### The biaxial strain in the (001) plane that brings GaIn2S3 (Immm) to a chosen in-plane stress

This search looks for the biaxial strain in the (001) plane that gives GaIn2S3 (Immm) an in-plane stress of 0.661 GPa, within 0.100 GPa. Each run is a calculation with PBE in VASP. Runs were possible at a fixed set of values, namely -1.5, -0.75, +0.75 and +1.5 %.

A first run at +1.5 % returns 1.280 GPa.

The result is too high. Basic physics says that more stretching needs more tensile stress. This makes +0.75 % the sensible next setting. It returns 0.640 GPa.

The value falls within the tolerance. With two runs, the search is complete.

Interpolating between the calculated points gives about +0.775 % for exactly 0.661 GPa.